**Which of the crystals that contain zinc has the mean nearest-neighbour distance I need**

This page records a search among 14 crystals that contain zinc for a mean nearest-neighbour distance of 2.71 Å (tolerance 0.03 Å). Calculations were done one by one with PBEsol in the unnamed code. Known mean atomic mass of the candidates:

\begin{tabular}{lrr}
\hline
candidate & structure & mean atomic mass (u) \\
\hline
MgZnCd2Te4 & I-4 & 103.1 \\
ZnTe2O5 & Pbcn & 50.1 \\
MgZnO2 & P-3m1 & 30.4 \\
ZnBe2Cd3O6 & P1 & 43.1 \\
NaZn2AlTe4 & I-42m & 86.4 \\
Zn2GaNO2 & Cmc2\_1 & 41.1 \\
ZnCd3As8 & C222 & 83.5 \\
Zn3CdSeS3 & P3m1 & 60.5 \\
ScZnPd & Cmcm & 72.3 \\
Zn2Hg3Pb3Se8 & Cmm2 & 124.1 \\
Zn3CdSiSnO8 & R3m & 41.7 \\
ZnAlSbSe & R3m & 73.3 \\
CaZn5CdCo5 & P3m1 & 64.5 \\
Zn3Pt & P-6m2 & 97.8 \\
\hline
\end{tabular}

The choice follows a trend seen earlier among crystals that contain zinc, where a higher mean atomic mass mostly goes with a larger mean nearest-neighbour distance. First candidate: Zn3CdSeS3, with 2.36 Å. Too low. I moved to NaZn2AlTe4, whose mean atomic mass is higher at 86.4 u, and got 2.67 Å. Below the target, so I went to a higher mean atomic mass. Zn3Pt (97.8 u) gives 2.64 Å. For Zn3Pt the value went the wrong way despite its mean atomic mass. The rule of thumb does not hold every time, and I carried on. Since the result is below the target, I picked MgZnCd2Te4, with a higher mean atomic mass of 103.1 u. Its result is 2.70 Å. That is close enough to 2.71 Å, so the search ends with this crystal.